The goal is a mean nearest-neighbour distance of 2.397 Å, within 0.002 Å, for CoPd (WC type). The setting to adjust is the thickness of a film with (11-20) faces, and each run uses PBEsol in the unnamed plane-wave code. You may choose from 4, 5.3, 6.6 and 8 Å, and no other settings are possible.

The search begins at 4 Å, which gives 2.385 Å. Since the starting setting was an extreme one and its result came out too low, the search can only move in one direction. Trying 6.6 Å gives 2.421 Å.

The runs at 4 Å and 6.6 Å bracket the target. Between them, at 5.3 Å, the result is 2.397 Å. That is close enough to 2.397 Å to lie within the tolerance, so the search stops after three runs.